At which biaxial strain in the (001) plane does the volume per atom of NiCu5 (C2/m) come to 10.50 Å³, within 0.03 Å³? I answered this with LDA calculations in VASP 6.6.1. Runs can be done at -2, -1, 0, +1 and +2 % and at no other setting.

I started at 0 %, which gave 10.76 Å³. The value so far is too high. Since stretching a crystal usually gives it more volume, I moved to -1 %, which gave 10.63 Å³. Drawing a straight line through the last two results, I expected the target near -2.0 %. The closest setting I could use was -2 %, which gave 10.49 Å³. Since this lies within the tolerance, no further runs were needed. The search took three runs in total.